Search among crystals of space group Cm that contain nitrogen for a given band gap

Target: a band gap of 2.892 eV ± 0.100 eV. Candidates: 12 crystals of space group Cm that contain nitrogen. Method: r2SCAN, VASP, one candidate per run. The crystal structures had been relaxed beforehand with PBE.

Already available for all candidates is the mean atomic mass, tabulated below.

| candidate | mean atomic mass (u) |
|---|---|
| TaNb2N3 | 68.13 |
| Y2GaInN4 | 52.30 |
| HfTaNbN3 | 82.39 |
| YAl3Ga2N6 | 32.78 |
| ZrTi2V2N5 | 35.89 |
| Na2LiC3N3O3 | 14.91 |
| Ti4SN4O | 29.56 |
| YAl3N4 | 28.23 |
| ScAl2GaIn2N6 | 40.19 |
| ZrHfTa2Nb2N6 | 75.12 |
| YAl2Ga2N5 | 35.24 |
| Al2In4P3N3 | 54.02 |

Among crystals of space group Cm that contain nitrogen, earlier calculations indicate that a higher mean atomic mass usually goes with a smaller band gap, and the search is guided accordingly.

First to be calculated is HfTaNbN3, with 0.000 eV. The result falls short of the target. The next candidate therefore has a lower mean atomic mass: ScAl2GaIn2N6 (40.19 u), which gives 2.066 eV. On a linear estimate the target corresponds to a mean atomic mass of about 23.32 u. Among those left, YAl3N4 lies closest with 28.23 u. Its result is 2.918 eV. That identifies the crystal in question, and the search stops here.